Task: find the thickness of a film with (001) faces at which the minimum direct gap of ZrTiO4 (P2/c) reaches 3.14 eV, within 0.04 eV. We answer this with PBE+U calculations in SIESTA 5.4.2. The available settings are 5.1, 7.6, 10.2 and 12.7 Å. No other values can be used.

First we calculate at 10.2 Å. This gives 2.38 eV. This is too low. One run does not show which way to go. So we make a second run at 7.6 Å. It gives 2.51 eV. That was the right direction, but we are not there yet. Next we run at 5.1 Å. It gives 3.15 eV. This lies within the tolerance. The search took three runs.